Finding the biaxial strain in the (001) plane that gives Cu3AuSn4 (C2/m) a target density

Runs with PBEsol in Quantum ESPRESSO are used to find the biaxial strain in the (001) plane at which the density of Cu3AuSn4 (C2/m) equals 9.42 g/cm³ within 0.01 g/cm³. Calculations are available only at the following settings: -2.25, -1.5, -0.75 and 0 %.

At 0 %, the result is 9.26 g/cm³. So far the result is too low. It is known that stretching a crystal usually lowers its density. The search therefore continues with -0.75 % and obtains 9.34 g/cm³.

The linear estimate from the last two runs is about -1.50 %. We take -1.5 %, the nearest setting available, and obtain 9.42 g/cm³. That falls within the tolerance, which ends the search. It took three runs in total.